Searching crystals of space group P-4m2 for a target effective electron mass

Among 10 crystals of space group P-4m2, we looked for an effective electron mass of 0.35 mₑ, within 0.02 mₑ. The effective electron mass was computed with PBE in GPAW 26.7.0 for one candidate at a time. Structural relaxation had been done with PBEsol before these calculations.

The table below lists the band gap of each candidate from earlier calculations.

```json
[
  {"candidate": "Mg2TeS", "band gap (eV)": 1.737},
  {"candidate": "ScAlN2", "band gap (eV)": 2.123},
  {"candidate": "YGaN2", "band gap (eV)": 0.444},
  {"candidate": "MgHgS2", "band gap (eV)": 1.149},
  {"candidate": "HfSnO4", "band gap (eV)": 1.974},
  {"candidate": "AlInP2", "band gap (eV)": 1.629},
  {"candidate": "BeHgS2", "band gap (eV)": 1.195},
  {"candidate": "MgCdO2", "band gap (eV)": 1.085},
  {"candidate": "Rb2Ge2Br3Cl3", "band gap (eV)": 0.423},
  {"candidate": "Zr3HfO8", "band gap (eV)": 4.145}
]
```

For crystals of space group P-4m2, earlier results show that the effective electron mass is mostly larger where the band gap is larger. The search made use of this.

1. The first candidate is Rb2Ge2Br3Cl3. Its effective electron mass is 0.10 mₑ.
2. The result falls short of the target. AlInP2, with its larger band gap of 1.629 eV, gives 0.34 mₑ.

This is the crystal that was sought.